**On the density of crystals of space group Cm that contain carbon and the choice of a crystal with a set value**

Which of 12 crystals of space group Cm that contain carbon comes to a density of 4.03 g/cm³, within 0.40 g/cm³, was determined through successive PBEsol calculations in Quantum ESPRESSO 7.5, one candidate per run.

The mean atomic mass of each candidate is already known and is listed in the following table.

| candidate | mean atomic mass (u) |
|---|---|
| Ta2NbW3C6 | 89.9 |
| Ta2W2CN3 | 98.0 |
| HfNb5C3N3 | 60.1 |
| Si3C | 24.1 |
| Ta2Nb3CN4 | 70.9 |
| Zr2Hf2CN3 | 74.2 |
| Zr2HfMoC2N2 | 63.6 |
| V2W2BC3 | 64.6 |
| V2W2B3C | 64.3 |
| Nb3CrC2N2 | 47.8 |
| Si2GeC | 35.2 |
| Si3GeC2 | 30.2 |

In earlier results for crystals of space group Cm that contain carbon, the mean atomic mass and the density mostly rise together, and this relation guided which candidate came next.

The initial candidate, Zr2Hf2CN3, has a calculated density of 10.42 g/cm³. Too high a value calls for a lower mean atomic mass, so Si2GeC, with 35.2 u, follows and gives 3.96 g/cm³. This crystal is therefore the one that was sought, and the search ended there.